The aim is to find the strain along [110] under uniaxial stress at which MgH2 (rutile) reaches a Poisson's ratio of 0.244, to within 0.001. We use PBEsol calculations, run in Quantum ESPRESSO. The settings we can compute are limited to -1, -0.5, 0, +0.5 and +1 %.

The starting point is 0 %, with a result of 0.239. The result is too low, and with just one run the direction is unclear. We therefore try +1 %, which gives 0.233. The linear estimate from the last two runs is about -0.83 %. The nearest setting we can use is -1 %, and it gives 0.243. That is inside the tolerance for a target of 0.244, so we stop after three runs.